Calculations with r2SCAN in VASP 6.6.1 were used to locate the biaxial strain in the (0001) plane at which the band gap of Li3SbS3 (R-3) came to 2.411 eV, within 0.010 eV. Only the settings -2, -1, 0, +1 and +2 % were available for the calculations.

The search began at -2 %, which gave 2.179 eV. With the first result too low at an end of the available range, all remaining candidates lay on a single side. -1 % was tried next and gave 2.240 eV. A linear estimate from the last two runs placed the target near +1.8 %. The run at +2 %, the closest available setting, yielded 2.408 eV. With this value within the tolerance, the search ended.